Worked example: the biaxial strain in its plane at which Pb2SeS (single layer) reaches a given minimum direct gap

Here the biaxial strain in its plane is varied until the minimum direct gap of Pb2SeS (single layer) lies within 0.007 eV of 1.949 eV. Every run uses HSE06 and the program VASP. The crystal structures had been relaxed beforehand with PBEsol. We are restricted to the settings 0, +0.5, +1 and +2 %, since runs are possible at these and at no others.

A first calculation at 0 % yields 1.808 eV. With the first run made at a limit of the range and its value too low, settings on only one side are left for consideration. +1 % is selected next. The result is 1.878 eV. Drawing a straight line through the two most recent results, we expect the target near +2.01 %. We therefore run at +2 %, the closest setting to hand, and obtain 1.948 eV. This meets the target of 1.949 eV within the tolerance, and the search ends after three runs.

Below, the runs just described are set out in the order in which they were carried out.

\begin{tabular}{lr}
\hline
strain (\%) & minimum direct gap (eV) \\
\hline
0 & 1.808 \\
1 & 1.878 \\
2 & 1.948 \\
\hline
\end{tabular}